At which pressure does the minimum direct gap of FeC5O5 (C2/c) reach 6.266 eV, within 0.040 eV? Calculations with DD-r2SCANH in VASP 6.6.1 answer this. The structures used here come from an earlier relaxation with r2SCAN+D3(BJ). Values are available at 0, 2, 4 and 6 GPa. Other settings have no entries.

Run 1 is at 0 GPa. The result is 6.870 eV. The first run used a setting at one end of the range. Its result was too high. Only settings on one side are left. The next run uses 4 GPa and gives 6.259 eV. This matches the target of 6.266 eV within the tolerance. The search stops after two runs. The runs can be interpolated. This puts exactly 6.266 eV at about 3.95 GPa.